We want the mean nearest-neighbour distance of HfO2 (P4_2/nmc) to be 2.057 Å, within 0.001 Å. The question is which share of Hf replaced by Zr gives this. Calculations with PET-MAD-S 1.6 in UPET answer it. A calculation is possible at 0, 25, 50, 75 and 100 %, but at no other setting.

Start with 100 %. The calculation returns 2.071 Å. The first run used a setting at one end of the range, and its value is too high. Only settings on one side remain. The next run uses 50 %. It gives 2.063 Å. The direction was right. The step was too small. A run at 25 % gives 2.060 Å. The value moved toward the target but did not reach it. So we continue to 0 %. It gives 2.057 Å. This meets the target of 2.057 Å within the tolerance. The search took four runs.